The question was at which biaxial strain in its plane the electron affinity of GeSe (single layer) reaches 3.53 eV, within 0.01 eV. We answered it with HSEsol calculations in VASP. The crystal structures had been relaxed with PBEsol before these calculations. Only the settings -3, -1.5, 0, +1.5 and +3 % were available for the runs.

We started at +1.5 %, which gave 3.41 eV.

Too low. With only one point the direction was unclear, so we ran a second calculation at 0 %, which gave 3.29 eV.

Drawing a straight line through the last two results put the target near +3.0 %. The closest setting we could use was +3 %. It gave 3.53 eV.

With that, the target was met and the search was closed.